# ZrSeS (P3m1): the number of layers that gives a wanted minimum direct gap

Using GPAW and HSE06@PBE, we sought the number of layers at which the minimum direct gap of ZrSeS (P3m1) comes to 2.18 eV, with a tolerance of 0.01 eV. Structures were relaxed beforehand with PBE+D3(BJ). No setting other than 1, 2, 3 and 5 layers can be run.

First result: 2.23 eV, at 3 layers. Since the value is too high and one run leaves the direction open, we test 2 layers and get 2.26 eV. Since the last step led away from the target, a run at 5 layers on the opposite side follows, yielding 2.18 eV. The target, 2.18 eV, is met within tolerance, and the search ends.